Our task is to find the biaxial strain in the (0001) plane that brings the mean nearest-neighbour distance of Zr5Hf2N7 (R-3m) to 2.275 Å, within 0.001 Å. Each trial is a calculation with PBE, run in VASP 6.6.1. Runs can only be made at -2.25, -1.5, -0.75 and 0 %.

At 0 %, the starting point, the value comes out as 2.279 Å. Here the result is too high. Since stretching a crystal usually moves its atoms apart, we can tell where to look rather than guess. The next run uses -0.75 %, and it yields 2.273 Å. The search ends without a match. The results for -0.75 % and 0 % bracket 2.275 Å, yet neither falls within the tolerance. We keep -0.75 % as the closest, at 2.273 Å. A linear estimate places the target near -0.50 %.